### Tuning the strain normal to the plane of Co3Ir (Cmmm) by means of the biaxial strain in the (001) plane

For Co3Ir (Cmmm), we look for the biaxial strain in the (001) plane giving a strain normal to the plane of -1.6 %, accepting results within 0.2 %. The calculations use SevenNet-l3i5 in SevenNet 0.13.0. Calculations can be carried out only at -3, -1.5, +1.5 and +3 %, so any answer is restricted to these settings.

The search begins with a run at -3 %. The result is 2.6 %. Because a crystal that is stretched in a plane usually gets thinner across it and the current value is too high, the workflow selects +1.5 % as the next setting. It returns -0.8 %. A linear estimate from the last two results puts the target at roughly +2.6 %, so the next run is at +3 %. It gives -1.5 %. This meets the target of -1.6 % within the tolerance, which concludes the search.